The Young's modulus across crystals that contain palladium and the search for a target value

The task is to find, among 12 crystals that contain palladium, a crystal whose Young's modulus is 48.4 GPa within 6.0 GPa. The calculations use MACE-MPA-0 in MACE. They are done one candidate at a time. Earlier calculations give the volume per atom of each candidate. The table lists these values.

| candidate | structure | volume per atom (Å³) |
|---|---|---|
| Pd4Si3Ge | R3 | 14.6 |
| NiAuPd2Si4 | Pm | 14.6 |
| Fe2CoPd | P3m1 | 12.9 |
| Mg4CdPdAs4 | Pm | 21.1 |
| Fe7CoNi5Pd | P4mm | 11.8 |
| Ti2CuPd | Pmm2 | 15.0 |
| PdRuGe2 | P2_1 | 14.9 |
| Mg2Co3Pd3C2 | P-4m2 | 12.3 |
| Ni2PdPt | P4/mmm | 13.3 |
| NiPd2IrSi4 | Pm | 14.1 |
| Ti2NiPdSi2 | Pmc2_1 | 14.1 |
| Au2PdSn3 | P-3m1 | 22.7 |

Earlier results for crystals that contain palladium show a trend. Those with a larger volume per atom mostly have a lower Young's modulus. We use this to guide the choice. We start with NiPd2IrSi4. The result is 183.9 GPa. Too high. The next choice is Au2PdSn3, whose volume per atom is larger, at 22.7 Å³. Its result is 54.0 GPa. The target was 48.4 GPa. This crystal meets it, so the search stops here.